Biaxial strain in the (0001) plane as a handle on the density of states near the Fermi level of Ta3AlC2 (P6_3/mmc)

The goal is a density of states near the Fermi level of 0.24 states/eV per atom, within 0.01 states/eV per atom, for Ta3AlC2 (P6_3/mmc). The setting to adjust is the biaxial strain in the (0001) plane, and each run uses WC in SIESTA 5.4.2. Before these calculations, the structures had been relaxed with another method, PBE. For this exercise, the available settings are limited to -2, -1, 0, +1 and +2 %.

The first run, at −2 %, gives 0.16 states/eV per atom. Since the starting setting was an extreme one and its result came out too low, the search can only move in one direction. Trying 0 % gives 0.20 states/eV per atom. Taking a straight line through the last two points, the target falls at about +2.0 %. Running at the nearest setting, +2 %, gives 0.27 states/eV per atom. Drawing a straight line through the last two results gives an estimate of about +1.1 %. We run at +1 %, the nearest available setting, and get 0.23 states/eV per atom. Since this is within the tolerance, no further runs are needed. In total the search took four runs.

All the runs from this section are collected in the following table, in the order they were carried out.

| strain (%) | DOS within 0.4 eV of the Fermi level (states/eV per atom) |
|---|---|
| −2 | 0.16 |
| 0 | 0.20 |
| 2 | 0.27 |
| 1 | 0.23 |